A screen of films that contain tellurium by electron affinity

Which of 12 films that contain tellurium had an electron affinity of 2.74 eV, within 0.07 eV? The electron affinity was calculated for one candidate at a time with PBEsol in VASP 6.6.1.

Earlier calculations had already given the band gap of each candidate, as listed below.

| candidate | crystal structure | film | band gap (eV) |
|---|---|---|---|
| YInTeSe(11-20) | R3m | 4.2 Å | 1.651 |
| SrTe(110) | rock salt | 14.0 Å | 1.432 |
| Cd4HgTe5(11-20) | R3m | 6.9 Å | 1.297 |
| Cs2Te(001) | Pnma | 17.1 Å | 1.755 |
| Li2Te(311) | antifluorite | 11.8 Å | 2.128 |
| Pb3TeSe2(110) | P2/m | 7.6 Å | 0.686 |
| HgZnTe2(11-20) | P3m1 | 6.7 Å | 1.547 |
| LiSbTe2(11-20) | R-3m | 4.3 Å | 1.074 |
| Sc2TeSe2(100) | I-4m2 | 4.1 Å | 1.276 |
| Sb2Te2Se(010) | C2/m | 4.2 Å | 1.213 |
| Sn2PbTe2Se(11-20) | P3m1 | 4.4 Å | 0.977 |
| CdTe(110) | zinc blende | 16.1 Å | 1.137 |

Earlier results for films that contain tellurium showed that those with a larger band gap mostly had a smaller electron affinity, and this guided the choice. First came LiSbTe2(11-20), and its electron affinity turned out to be 3.51 eV. That was too high, so the next candidate had a larger band gap: SrTe(110), with 1.432 eV. It gave 2.74 eV. This was the crystal in question, since its value lay within the tolerance of the target.